Here's the question. At what strain along [001] under uniaxial stress does the phonon-limited hole mobility at 300 K of GaInP2 (P-4m2) reach 248.9 cm²/(V s), within 2.0 cm²/(V s)? We answer it with r2SCAN calculations in VASP. The mobility also draws on other calculations: HSE06 bands from VASP, and GGA electron–phonon couplings from Quantum ESPRESSO. Runs are possible at -1, -0.5, 0, +0.5 and +1 %. That's the full list.

First run: 0 %. Result: 243.8 cm²/(V s).
The value is too low. To see which way it moves, we need a second run. At -1 % it's 213.8 cm²/(V s).
That step went the wrong way. So we go to the other side, to +0.5 %. That gives 249.8 cm²/(V s).
That is inside the tolerance. We end the search after three runs.
Between the runs, an interpolation puts exactly 248.9 cm²/(V s) near +0.425 %.